An ionisation energy of 6.80 eV, within 0.09 eV, is to be found among 10 films that contain lanthanum. Calculations with r2SCAN in the unnamed plane-wave code are carried out for one candidate at a time.

The band gap of each candidate is known from earlier calculations and is listed in the table below.

| candidate | crystal structure | film | band gap (eV) |
|---|---|---|---|
| LaRhO3(001) | Pnma | 10.9 Å | 0.45 |
| LaTaO4(100) | I-4m2 | 4.0 Å | 4.61 |
| LaInCu2O4(010) | C2/m | 7.3 Å | 1.73 |
| LaBiTeO2(100) | I4mm | 6.1 Å | 0.41 |
| LaClO(100) | P4/nmm | 12.4 Å | 4.57 |
| LaAs2(001) | P2_1/c | 20.3 Å | 0.36 |
| La2SeNF(110) | C2/m | 11.4 Å | 2.33 |
| LiLaTiO4(100) | P4/nmm | 5.6 Å | 2.27 |
| La3LuO6(010) | Cm | 7.7 Å | 3.24 |
| La5As4P(010) | Immm | 6.1 Å | 0.37 |

The choice is guided by a trend seen in earlier results for films that contain lanthanum: among them, a larger band gap mostly goes with a higher ionisation energy. A value of 4.42 eV results for LaRhO3(001), the first candidate. The value is too low. The next candidate is therefore LaClO(100), whose band gap is larger, at 4.57 eV, and for which 5.88 eV is obtained. To raise the result, a crystal with a larger band gap is required, and LaTaO4(100), with 4.61 eV, is selected. It gives 6.83 eV. With this, the crystal that was sought has been found.